### Finding a crystal with the wanted density among crystals of space group I4/m that contain oxygen

Which of 12 crystals of space group I4/m that contain oxygen has a density of 5.26 g/cm³, within 0.08 g/cm³? We calculate the density one candidate at a time with MACE-MPA-0+D3(BJ) in MACE 0.3.16.

For every candidate, the mean atomic mass is known in advance. Here they are:

| candidate | mean atomic mass (u) |
|---|---|
| Mg2ZrSnO6 | 35.5 |
| Sr2TaBiO6 | 66.1 |
| Sr2NbBiO6 | 57.3 |
| Sr4ZrHfSn2O12 | 52.5 |
| Sr2TiSnO6 | 43.8 |
| Sr2TaGaO6 | 52.2 |
| Sr2ScNbO6 | 40.9 |
| Sr2ZrTiO6 | 41.0 |
| Sr2TiPbO6 | 52.6 |
| Na4IrO4 | 38.7 |
| Sr2GaSbO6 | 46.3 |
| Sr2ZrHfO6 | 54.1 |

To pick the next candidate, it helps that in earlier results for crystals of space group I4/m that contain oxygen, those with a higher mean atomic mass mostly had a higher density.

1. To start, we calculate Sr2TiSnO6 and get 5.74 g/cm³.
2. The result is too high, so the next mean atomic mass should be lower. Na4IrO4 has 38.7 u. It gives 4.87 g/cm³.
3. Following a straight line through the two latest results, we aim for a mean atomic mass of about 41.0 u. That points to Sr2ZrTiO6 (41.0 u), which gives 5.22 g/cm³.

This crystal meets the requirement, which finishes the search after three runs.